Target: transverse strain of Mo4Te6SeS (Pm) equal to -0.10 %, tolerance 0.02 %. Variable: strain along [010] under uniaxial stress. Method: PBE+D3(BJ). Program: VASP. Runs are available only at the following settings: -1, -0.5, +0.5 and +1 %.

At +1 %, the calculated value is -0.19 %.

As a crystal that is stretched in one direction usually shrinks across it, a value that is too low indicates on which side to continue. The next run uses +0.5 % and yields -0.10 %. This meets the target: at +0.5 % the value is -0.10 %. The search used two runs.